### Target mean nearest-neighbour distance for Ag (P6_3/mmc): search over biaxial strain in the (0001) plane

The aim is to find the biaxial strain in the (0001) plane at which Ag (P6_3/mmc) has a mean nearest-neighbour distance of 2.765 Å, to within 0.006 Å. Calculations use r2SCAN in the unnamed code. Calculations can be done at -4.5, -3, -1.5 and 0 % only, which sets the resolution of the answer.

At 0 %, the first result is 2.891 Å.

So far the result is too high. It is known that stretching a crystal usually moves its atoms apart. This points to −3 % as the next setting, which yields 2.804 Å.

Drawing a straight line through the last two points gives about −4.3 %. The nearest setting we can use, −4.5 %, yields 2.761 Å.

That meets the target of 2.765 Å within the tolerance. The search ends after three runs.